Calculations with r2SCAN in VASP 6.6.1 are used to find the share of Bi replaced by Sb at which the density of Nb3Bi (Pm-3n) comes to 10.23 g/cm³, within 0.08 g/cm³. Runs are possible at 0, 25, 50, 75 and 100 % and at no other settings.

A first run was made at 100 %, giving 9.05 g/cm³.

The first run was made at an end of the available range, and the value obtained was too low. Only settings on one side therefore remain, and 75 % is used next. A value of 9.44 g/cm³ is obtained.

According to a straight line through the last two points, the target lies at about 24 %. A run at the nearest setting, 25 %, yielded 10.20 g/cm³.

The value is accepted, since it falls within the tolerance of the target. The search ends after three runs.